To find which of 8 films that contain indium reaches an ionisation energy of 7.6 eV to within 0.1 eV, candidates were calculated in turn using HSE06 as implemented in VASP. The atomic positions and cell shapes had been optimized beforehand with r2SCAN. Values of the band gap from earlier calculations are available for all candidates and are given in the table.

<table>
<tr><th>candidate</th><th>crystal structure</th><th>film</th><th>band gap (eV)</th></tr>
<tr><td>Al2In3As3P2(11-20)</td><td>R3m</td><td>6.2 Å</td><td>1.2</td></tr>
<tr><td>GaInS3(100)</td><td>C2/m</td><td>8.0 Å</td><td>2.6</td></tr>
<tr><td>Al4InSb4P(100)</td><td>I-4</td><td>9.6 Å</td><td>0.9</td></tr>
<tr><td>ScIn2N3(100)</td><td>Cmc2_1</td><td>16.0 Å</td><td>2.2</td></tr>
<tr><td>ScInN2(110)</td><td>P4/mmm</td><td>6.8 Å</td><td>0.6</td></tr>
<tr><td>GaIn4Sb3As2(010)</td><td>Cm</td><td>6.7 Å</td><td>0.8</td></tr>
<tr><td>Ga2In3Sb2As3(11-20)</td><td>R3m</td><td>8.6 Å</td><td>1.4</td></tr>
<tr><td>YScInN3(010)</td><td>Imm2</td><td>4.7 Å</td><td>2.4</td></tr>
</table>

For films that contain indium, earlier calculations indicate that the ionisation energy is mostly higher where the band gap is larger. The search made use of this.

For ScInN2(110), the first crystal calculated, the ionisation energy is 4.1 eV.

Since the value falls short of the target, the next candidate is GaInS3(100), whose band gap is larger at 2.6 eV. Its result is 7.5 eV.

This crystal is therefore the one that was sought, and the search ended there.